We want the biaxial strain in the (001) plane that brings the band gap of Si2GeO6 (C222) to 4.44 eV, with a tolerance of 0.01 eV. To find it, we run calculations with PBE in Quantum ESPRESSO at several settings. The available settings are limited to 0, +0.75, +1.5 and +2.25 %.

Run one is at +2.25 % and yields 4.39 eV. We began at one end of the range and got a value below the target. The search can only continue in one direction now. Trying +1.5 % gives 4.44 eV. This is within the tolerance, so the search ends here.